Which of 10 boron-doped crystals has a maximum gap near the Fermi level of 3.74 eV, within 0.20 eV? The maximum gap near the Fermi level was calculated for one candidate at a time with r2SCAN in VASP.

The distance to the site's neighbours of each candidate is known from earlier calculations and is listed in the table below.

```
candidate    crystal structure                     defect  mean distance to neighbours (Å)
Si5SnC6                     Cm  B-doped, cell of 36 atoms                             1.80
ZnCuAgSiTe4                I-4  B-doped, cell of 32 atoms                             2.33
CaMgC2O6                   R-3  B-doped, cell of 40 atoms                             1.36
Si3Ge5Sn2                   Cm  B-doped, cell of 30 atoms                             2.14
Ge2SiN4                  I-42d  B-doped, cell of 28 atoms                             1.60
Si3SnC4                  P-43m  B-doped, cell of 32 atoms                             2.04
Si3N4                    I-43d  B-doped, cell of 28 atoms                             1.61
Si2Ge                       Pm  B-doped, cell of 24 atoms                             2.12
Si3GeO8                   Cmmm  B-doped, cell of 24 atoms                             1.89
InP                zinc blende  B-doped, cell of 32 atoms                             2.07
```

The selection is guided by earlier results for boron-doped crystals: in these, a larger distance to the site's neighbours mostly goes with a smaller maximum gap near the Fermi level.

1. A first calculation on B-doped InP yields 1.07 eV.
2. The next candidate is B-doped Si3N4, selected for its smaller distance to the site's neighbours of 1.61 Å, since the previous value was too low. Its result is 4.24 eV.
3. The value lies above the target. B-doped Si5SnC6, whose distance to the site's neighbours is larger at 1.80 Å, is therefore calculated next and gives 2.33 eV.

The search ends here without a match. Going by the results so far and the rule that guided the search, the wanted crystal should have a distance to the site's neighbours between 1.61 Å and 1.80 Å, but none of the untried candidates falls in that range. The closest result was that of B-doped Si3N4, at 4.24 eV.